Sought is the one among 10 films with (11-20) faces that contain phosphorus whose electron affinity equals 3.66 eV within 0.04 eV. Each candidate is calculated in turn with HSE06 using VASP. With LDA, the crystal structures had been relaxed prior to the calculations reported here. From earlier calculations, the band gap of every candidate is already known, as listed below.

| candidate | crystal structure | film | band gap (eV) |
|---|---|---|---|
| Al2PN(11-20) | P3m1 | 5.2 Å | 2.36 |
| AlInAsP(11-20) | R3m | 4.1 Å | 2.55 |
| AlGaPN(11-20) | P3m1 | 8.6 Å | 2.08 |
| Ga3SbP2(11-20) | P3m1 | 6.0 Å | 0.79 |
| GaInAsP(11-20) | R3m | 8.1 Å | 1.83 |
| Al3GaAsP3(11-20) | R3m | 9.7 Å | 1.56 |
| In3AsP2(11-20) | P3m1 | 8.3 Å | 1.89 |
| Ga4SbAsP2(11-20) | – | 8 Å, As at the surface | 1.59 |
| AlGa4As3P2(11-20) | R3m | 7.8 Å | 1.70 |
| AlB3As2P2(11-20) | R3m | 8.5 Å | 1.11 |

In earlier results for films with (11-20) faces that contain phosphorus, those with a larger band gap were mostly the ones with a smaller electron affinity. This is used to pick the next candidate.

First comes Ga3SbP2(11-20), whose electron affinity comes out as 4.71 eV. With the value above the target, In3AsP2(11-20) is tried next for its larger band gap of 1.89 eV. The result is 3.63 eV. Since the result falls within the tolerance of the target, this crystal is the answer and the search ends.